Calculations with PBE, performed in Quantum ESPRESSO 7.5, are used to determine the thickness of a film with (11-20) faces at which ZnS (P6_3mc) attains an electron affinity of 3.565 eV, to within 0.020 eV. The set of settings at which calculations were possible is limited to 3.8, 5.8, 7.7 and 9.6 Å.

The search begins at 7.7 Å, where the value obtained is 3.631 eV. Being too high, the first value calls for a second run, since the appropriate direction cannot be inferred from one result. At 3.8 Å, the value is 3.232 eV. The target therefore lies between the results at 3.8 Å and 7.7 Å, and the next calculation is placed at 5.8 Å, between the two. It gives 3.566 eV. With this result inside the tolerance, the search is complete after three runs.